Goal of this workflow: a lattice parameter a of 6.876 Å (within 0.040 Å) for InAlSb2 (R3m), reached by adjusting the share of Sb replaced by P. Each run is an LDA calculation in VASP. The settings available for a run are 0, 16.7, 50, 83.3 and 100 %, and nothing in between.

To begin, we calculate at 83.3 %. The result is 7.037 Å. Too high so far. A second run at 16.7 % will show which direction to take, and it gives 7.576 Å. We reverse the direction of the search and run at 100 %. There the value is 6.902 Å. That is close enough to 6.876 Å, and the search ends after three runs.